Using tblite 0.8.0 with GFN1-xTB, we locate the biaxial strain in the (0001) plane at which SiGe (R-3m) reaches an in-plane stress of -1.63 GPa to within 0.30 GPa. The available settings are limited to -2, -1, +1 and +2 %.

The first run, at +2 %, gives 2.93 GPa. We know that more stretching needs more tensile stress. As the present value is too high, the search continues with -1 % and obtains -1.73 GPa. This lies within the tolerance of the target, and the search ends here. Between the runs, exactly -1.63 GPa corresponds to roughly -0.94 %.